### Screening crystals that contain silicon for a target band gap

Which of 13 crystals that contain silicon has a band gap of 2.630 eV, within 0.200 eV? The band gap is calculated with r2SCAN in GPAW for one candidate at a time. All crystal structures come from a prior relaxation with PBE. The mean atomic mass of each candidate is already known:

| candidate | mean atomic mass (u) |
|---|---|
| NbNiSi2Ge2 (F222) | 59 |
| SiO2 (P6_222) | 20 |
| Li6WSiO8 (Pm) | 24 |
| WMoSi4 (P2_1/m) | 65 |
| Ni4SiGe3 (Pm) | 60 |
| HfTiSi2O8 (I-4m2) | 34 |
| Zr2HfTiSi4 (Pmm2) | 65 |
| PdPtSi2 (Pmn2_1) | 89 |
| ZrSiN2O (Cc) | 33 |
| MgHfZnSiO6 (R3) | 39 |
| SnSiO4 (I-4) | 35 |
| Si3Ge2C3 (P3m1) | 33 |
| Si2TeS3 (C2) | 47 |

Among crystals that contain silicon, a higher mean atomic mass mostly goes with a smaller band gap, according to earlier results. The search uses this. The first candidate is PdPtSi2, with a band gap of 0.000 eV. Below target. WMoSi4, whose mean atomic mass is lower at 65 u, gives 0.000 eV. That is too low. Next comes a crystal with a lower mean atomic mass: MgHfZnSiO6, at 39 u. It gives 4.601 eV. A straight line through the last two results puts the target at a mean atomic mass of about 50 u. Nearest among those left: Si2TeS3 (47 u), giving 2.496 eV. This crystal satisfies the search for 2.630 eV. Total: four runs.